# Locating a chosen band gap within crystals that contain calcium

The aim of this search is a band gap of 4.384 eV within 0.200 eV among 12 crystals that contain calcium. The band gap of each candidate was calculated individually with G0W0@PBEsol in VASP 6.6.1. The structures used here are those obtained from an earlier relaxation with PBEsol.

Each candidate's mean atomic mass is known in advance, as shown in the table below.

| candidate | mean atomic mass (u) |
|---|---|
| Na3CaYSe4 (P-43m) | 57 |
| Ca3PCl3 (Pm-3m) | 37 |
| Ca2SbCl (P3m1) | 59 |
| CaZnO2 (R-3m) | 34 |
| Ba2CaWS6 (I4/m) | 69 |
| CaSO4 (F-43m) | 23 |
| Ca3BiCl3 (Pm-3m) | 62 |
| SrCaF4 (R-3m) | 34 |
| CaAlSnBO6 (R3) | 29 |
| Na2CaOF2 (P4/mmm) | 23 |
| CaSnB2O6 (R-3) | 28 |
| CaZnO2 (I4_1/amd) | 34 |

I picked the next candidate using a trend seen in earlier results for crystals that contain calcium, where those with a higher mean atomic mass mostly have a smaller band gap.

The band gap of Na2CaOF2, the first candidate, is 4.664 eV. Because this is too high, I picked CaSnB2O6 next, with a higher mean atomic mass (28 u). The calculation yields 6.322 eV. The result of CaSnB2O6 departs from the expected trend and moves away from the target, so more than the mean atomic mass is involved. The search went on. Since the result exceeds the target, the next candidate has a higher mean atomic mass. I took Ca3PCl3 (37 u) and obtained 3.378 eV. Because this is too low, I picked CaAlSnBO6 next, with a lower mean atomic mass (29 u). The calculation yields 5.245 eV. Since the result exceeds the target, the next candidate has a higher mean atomic mass. I took CaZnO2 (R-3m) (34 u) and obtained 4.465 eV. The search therefore ends here, with this crystal as the one sought.